The aim is to find the pressure that brings the minimum direct gap of AlB3N4 (Pmm2) to 2.608 eV, within 0.009 eV. Each run is a PBE+D3(BJ) calculation in VASP 6.6.1. For reference, the available settings are 0, 1.5, 3 and 4.5 GPa, and no others.

At 1.5 GPa, the first calculation yields 2.664 eV. That lies too high. To see how the value responds, a second run follows at 0 GPa, giving 2.741 eV. From the last two runs, a linear estimate gives roughly 2.6 GPa. The next run is at 3 GPa, the nearest available setting, with a result of 2.606 eV. The value is now close enough to 2.608 eV, and the search ends after three runs.